Adjusting biaxial strain in its plane to reach a specified film height in CuTe2Cl (single layer)

The aim is to find the biaxial strain in its plane at which CuTe2Cl (single layer) has a film height of 2.651 Å, within 0.010 Å. Each run is a PBEsol calculation in GPAW. No settings other than 0, +1.2, +2.4 and +3.6 % can be run.

Run 1, at 0 %: 2.797 Å. The value from the first run, taken at a range limit, exceeds the target. The search continues on the one open side with +1.2 %, which gives 2.726 Å. A straight line through the last two runs reaches the target at about +2.5 %. The nearest available setting is +2.4 %, which gives 2.654 Å. This is within the tolerance, and the search ends after three runs.